The task is to find, among 11 crystals of space group P2/m, a crystal whose minimum direct gap is 0.44 eV within 0.05 eV. Each candidate is calculated in turn with LDA, using Quantum ESPRESSO 7.5. The structures used here come from an earlier relaxation with r2SCAN. Each candidate comes with its mean atomic mass, which is already known:

```
candidate  mean atomic mass (u)
YSc2InN4                   43.7
TaNbO5                     50.6
SiSn3O8                    42.7
Y3Sc2AlN6                  39.0
HfCd4SnO8                  62.5
Y3Sc2InN6                  46.3
Y5InN6                     53.6
Sc5InN6                    35.3
TaVO5                      44.6
TaSbO5                     54.7
HfGe4SnO8                  51.1
```

The choice of candidate rests on a trend from earlier results for crystals of space group P2/m. Those with a higher mean atomic mass mostly show a larger minimum direct gap.

The first candidate is TaNbO5, with a minimum direct gap of 2.71 eV.

The value exceeds the target. A crystal with a lower mean atomic mass is next, Sc5InN6 with 35.3 u, and it gives 0.45 eV.

This is the crystal sought. It was found after two runs.